Finding the share of Sc replaced by Al that gives YSc4N5 (Immm) a target lattice parameter c

The task is to find the share of Sc replaced by Al at which YSc4N5 (Immm) has a lattice parameter c of 15.5809 Å, within 0.0600 Å. Calculations with PBEsol in VASP provide the answer. For this task, you pick your runs from 0, 25, 50, 75 and 100 % and from nothing else.

You start at 75 % and obtain 15.2342 Å. That is too low, and one run does not show which way to go, so the second run uses 50 %. It gives 15.5651 Å. The value is within the tolerance, and the search ends after two runs.